### Crystals that contain silicon: locating a target estimated Vickers hardness

The target is an estimated Vickers hardness of 10.51 GPa, within 0.60 GPa, among 14 crystals that contain silicon. Each candidate is calculated in turn with SevenNet-0, using SevenNet. The table lists the mean nearest-neighbour distance for each candidate, known from earlier calculations.

| candidate | structure | mean nearest-neighbour distance (Å) |
|---|---|---|
| Si2Sn2C | R3m | 2.268 |
| Si3Ge2SnN8 | Pm | 1.786 |
| Si10GeSn | Cm | 2.383 |
| Si7Ge4Sn | Cm | 2.410 |
| Si5Ge3 | P-43m | 2.389 |
| SiC | P6_3mc | 1.894 |
| Si5Sn3 | R3 | 2.489 |
| Si2Ge3Sn | Imm2 | 2.470 |
| SiSn3 | P-4m2 | 2.698 |
| Si3Ge5Sn2 | Imm2 | 2.482 |
| Si2Sn3 | Cm | 2.546 |
| Si3Ge2SnC2 | Pm | 2.050 |
| Si4Ge5Sn | Cm | 2.444 |
| Si3Ge3N8 | C2 | 1.772 |

Earlier results for crystals that contain silicon show that those with a larger mean nearest-neighbour distance mostly have a lower estimated Vickers hardness. This guides the choice among the candidates. For Si10GeSn, the first candidate, the calculation gives 5.77 GPa. The value is below the target. A candidate with a smaller mean nearest-neighbour distance, Si3Ge2SnC2 at 2.050 Å, gives 5.58 GPa. Against expectation, the result for Si3Ge2SnC2 moves away from the target, so mean nearest-neighbour distance is not the only influence. With the result too low, Si3Ge2SnN8 is chosen for its smaller mean nearest-neighbour distance of 1.786 Å. It returns 10.41 GPa. This is the crystal the search was looking for, found after three runs.